# Strain along [001] under uniaxial stress as a control parameter for the uniaxial stress of MgZn5O6 (C222)

Calculations at the rigid-ion Morse level with LAMMPS 22 Jul 2025 were used to find the strain along [001] under uniaxial stress for which the uniaxial stress of MgZn5O6 (C222) equals −0.960 GPa to within 0.100 GPa. No runs are possible at settings other than -3, -1.5, +1.5 and +3 %.

A value of 1.562 GPa resulted from the initial run at +3 %.
The value obtained so far was too high. Since more stretching needs more tensile stress, the search moved to +1.5 %, which gave 0.706 GPa.
From a straight line through the two most recent points, the target is expected at about −1.4 %. The run at −1.5 %, the nearest available setting, yielded −0.559 GPa.
A linear estimate based on the last two results places the target near −2.5 %. The closest available setting is −3 %, at which −0.993 GPa was obtained.
This result agrees with the target within the tolerance, so that no further runs were required.